Search over biaxial strain in the (110) plane for a target volume per atom in HfN (rock salt)

For HfN (rock salt) we set out to find the biaxial strain in the (110) plane at which its volume per atom reaches 11.570 Å³, within 0.030 Å³, by calculation with PBEsol in the unnamed plane-wave code. The set of settings we were able to run comprises -1.2, 0, +1.2 and +2.4 % and nothing else.

The first run, at 0 %, gave 11.402 Å³. Since stretching a crystal usually gives it more volume, and the value found so far was too low, the search shifted to +2.4 %, where the result was 11.756 Å³. The last two runs, joined by a straight line, point to about +1.1 %. At +1.2 %, the nearest setting we could use, the calculation gave 11.581 Å³. That is close enough to the target of 11.570 Å³, and no further runs were needed.